**Selecting from crystals of space group R3m by minimum optical phonon frequency**

Calculations with PET-OMat-S in UPET 0.3.1, one candidate at a time, are to find which of 9 crystals of space group R3m has a minimum optical phonon frequency of 108.4 cm⁻¹ within 2.0 cm⁻¹. The table below lists the bulk modulus of every candidate, taken from earlier calculations.

| candidate | bulk modulus (GPa) |
|---|---|
| Si7Ge3 | 77 |
| AlCoCu2 | 135 |
| Al5Sb3AsP | 56 |
| K4MgAsP | 15 |
| TiNbAl3Ni3 | 139 |
| Al4SbAs2P | 63 |
| TaMoN | 254 |
| Ti3VWC5 | 269 |
| V2CoIrSi8 | 140 |

For crystals of space group R3m, earlier results show that a higher bulk modulus mostly goes with a higher minimum optical phonon frequency, and this guides the choice. The calculation for K4MgAsP, taken first, yields 48.8 cm⁻¹. This result is too low, so a crystal with a higher bulk modulus is taken next: TaMoN, with a bulk modulus of 254 GPa. It gives 107.4 cm⁻¹. The crystal sought is thus found, its value meeting the target of 108.4 cm⁻¹ within the tolerance.